To see where the uniaxial stress of MgZn3O4 (Pmm2) comes to 0.945 GPa within 0.200 GPa, I varied the strain along [100] under uniaxial stress and calculated each case with PBE in GPAW 26.7.0. Any run I do has to be at one of -1.6, -0.8, +0.8 and +1.6 %, as no other settings are possible.

I started at −0.8 % and got −0.951 GPa. The value so far was too low. Since more stretching needs more tensile stress, I knew which side to go to, and the next run at +0.8 % gave 0.925 GPa. That falls within the tolerance, so I did not need further runs. It took two runs in all.